Among 11 crystals of space group P4/mmm that contain oxygen, one with a band gap of 1.93 eV is sought. The tolerance is 0.10 eV. Calculations run one by one with Quantum ESPRESSO 7.5 and WC. The volume per atom of every candidate is known from earlier calculations. It is listed below.

| candidate | volume per atom (Å³) |
|---|---|
| Sr2SeO | 24.247 |
| RbLaTi2O6 | 12.016 |
| Ba2TiSnO6 | 13.369 |
| RbLaHf2O6 | 13.807 |
| NaLaHf2O6 | 13.586 |
| HfSnO4 | 10.882 |
| NaLaZr2O6 | 13.794 |
| BaSrZr2O6 | 14.422 |
| KNb4O5F | 13.055 |
| BaZr2PbO6 | 14.479 |
| TaRuPb2O6 | 12.745 |

For crystals of space group P4/mmm that contain oxygen, the volume per atom and the band gap tend to rise together. A larger volume per atom usually means a larger band gap. The search uses this pattern.

1. First, NaLaHf2O6 is calculated. It gives 3.59 eV.
2. The target is lower. Hence HfSnO4 is tried, whose volume per atom is smaller at 10.882 Å³. Its value is 0.74 eV.
3. The linear estimate from the last two results is a volume per atom of roughly 12.011 Å³. RbLaTi2O6, with 12.016 Å³, is the closest of those left, and its result is 1.82 eV.
4. If the last two results are joined by a straight line, the target corresponds to a volume per atom of roughly 12.131 Å³. Among those not yet calculated, TaRuPb2O6 (12.745 Å³) is nearest, and the result is 0.00 eV.
5. The step to TaRuPb2O6 went the wrong way. The rule of thumb does not always hold. The volume per atom is one factor among others. A result that is too low calls for a larger volume per atom. The candidate Ba2TiSnO6 has 13.369 Å³. It yields 1.90 eV.

The crystal matches the target within the tolerance. No further candidates are needed.